Which pressure brings the longitudinal speed of sound of BaO (rock salt) to 4.832 km/s within 0.020 km/s? LDA runs in Quantum ESPRESSO 7.5 decide it. The settings are limited to 0, 1.5, 3 and 6 GPa.

Start at 0 GPa, giving 4.737 km/s.

Too low at the first run, which used the outermost setting. The next run therefore uses 1.5 GPa and gives 4.834 km/s.

This lies within tolerance. No further runs are needed.